## Locating a specified volume per atom among crystals of space group P2/m

Among 9 crystals of space group P2/m, one with a volume per atom of 9.21 Å³, within 0.30 Å³, is sought. Calculations use revPBE in SIESTA, one candidate per run.

Known mean atomic mass for all candidates:

| candidate | mean atomic mass (u) |
|---|---|
| ScInCu2O4 | 43.86 |
| TaNbMo2 | 116.44 |
| HfSi3O8 | 32.56 |
| Ti3NbO8 | 30.37 |
| Si3SnO8 | 27.58 |
| NbWMo2 | 117.16 |
| TiSi3O8 | 21.68 |
| Ni4HCl | 45.21 |
| Ni3Cu5 | 61.73 |

Earlier results for crystals of space group P2/m show that a higher mean atomic mass mostly goes with a larger volume per atom. This guides the choice among crystals of space group P2/m.

1. Starting with Ti3NbO8, the calculated volume per atom is 11.18 Å³.
2. To bring the value down, a crystal with a lower mean atomic mass is taken: TiSi3O8, at 21.68 u. Its result is 8.83 Å³.
3. A straight line through the last two results places the target at a mean atomic mass of about 23.09 u. Of the remaining candidates, Si3SnO8 is nearest, at 27.58 u, and gives 9.32 Å³.

This crystal is the one sought. The search is complete.